At which biaxial strain in the (0001) plane does ZrC (P6_3mc) have a mean nearest-neighbour distance of 2.1841 Å? Tolerance 0.0006 Å. Runs use PET-MAD-S 1.6 in UPET. Settings are limited to -3, -2, -1 and 0 %. Other values cannot be run.

First calculation at 0 % gives 2.1864 Å. -2 % is next, because stretching a crystal usually moves its atoms apart and the value so far is too high. It gives 2.1805 Å. From a straight line through the last two results: about -0.8 %. Nearest setting, -1 %, gives 2.1841 Å. The result is within the tolerance. The search is finished after three runs.